In this part I wanted to find out which of 12 crystals that contain nitrogen has a band gap of 1.7 eV, within 0.1 eV. I calculated the band gap for one candidate at a time with RPBE in GPAW. Before these calculations, I had relaxed the crystal structures with PBEsol.

The table below lists the mean atomic mass of each candidate, which was already known.

```
candidate    structure  mean atomic mass (u)
SiGeSnN4    I2_12_12_1                    39
Ti3Si3N8           P-6                    24
Nb2MoN3          P-6m2                    54
Ta2NbN3          P-62m                    83
AlB2P2N           Imm2                    21
Al2GaB2N5           Cm                    22
GaAlN2            R-3m                    31
CoPb2N2         I4/mmm                   100
SiGePbN4    I2_12_12_1                    52
Ga3AlN4             Pm                    37
Hf2Mo2CN          Cmmm                    96
Hf3Si2GeN8          Pm                    55
```

I chose the next candidate based on earlier results for crystals that contain nitrogen, where a higher mean atomic mass usually comes with a smaller band gap. For Ta2NbN3, the first candidate, I got a band gap of 0.0 eV. Since the result was below the target, I moved to a lower mean atomic mass and tried SiGeSnN4 (39 u), which gave 1.7 eV. That meets the target of 1.7 eV within the tolerance, so this is the crystal I wanted, found after two runs.